Objective: a volume per atom of 17.424 Å³ ± 0.005 Å³ for Ti (hcp), reached by adjusting the strain along [1-100] under uniaxial stress. Method: PBE, run in the unnamed plane-wave code. Runs can only be made at the following settings: 0, +0.5, +1 and +1.5 %.

The first run, at 0 %, gives 17.395 Å³. Status: the value is too low. It is known that stretching a crystal usually gives it more volume. Setting +1 % lies on the side this indicates, and its result is 17.450 Å³.

A straight line through the two latest points meets the target near +0.53 %, so +0.5 % is chosen. Result: 17.426 Å³. This agrees with the target within tolerance, which ends the search.